Search for an electron affinity target among films that contain aluminium

The task is to find, among 8 films that contain aluminium, one with an electron affinity within 0.09 eV of 4.42 eV. Each candidate requires a separate r2SCAN calculation in GPAW.

Earlier calculations give the following values of band gap for the candidates.

\begin{tabular}{lrrr}
\hline
candidate & crystal structure & film & band gap (eV) \\
\hline
AlIn2As3(100) & I-4m2 & 6.3 Å & 0.61 \\
Al2InPN2(11-20) & P3m1 & 3.5 Å & 2.34 \\
AlN(001) & rock salt & 10.1 Å & 3.83 \\
Al2InBi2As(010) & Cm & 4.5 Å & 1.52 \\
AlGa2As3(100) & Imm2 & 6.0 Å & 0.59 \\
AlB2N3(010) & Cc & 8.0 Å & 2.99 \\
AlP(10-10) & wurtzite & 16.7 Å & 2.15 \\
AlIn2SbAs2(11-20) & P3m1 & 6.5 Å & 0.64 \\
\hline
\end{tabular}

Rule from earlier results, limited to films that contain aluminium: a larger band gap mostly goes with a smaller electron affinity. This rule guides the choice.

AlN(001) is calculated first. Its electron affinity is 1.09 eV. Since the value lies below the target, AlGa2As3(100) is chosen for its smaller band gap of 0.59 eV. It yields 4.83 eV. A linear estimate gives about 0.95 eV for the band gap required. Among the candidates not yet calculated, AlIn2SbAs2(11-20) is closest at 0.64 eV. Its result is 4.55 eV. The result exceeds the target. The next candidate has a larger band gap: Al2InBi2As(010) (1.52 eV), giving 3.48 eV. The search ends without a result. From the results so far and the rule that guided the search, the wanted crystal should have a band gap between 0.64 eV and 1.52 eV. No untried candidate lies in this range. The closest result is that of AlIn2SbAs2(11-20), 4.55 eV.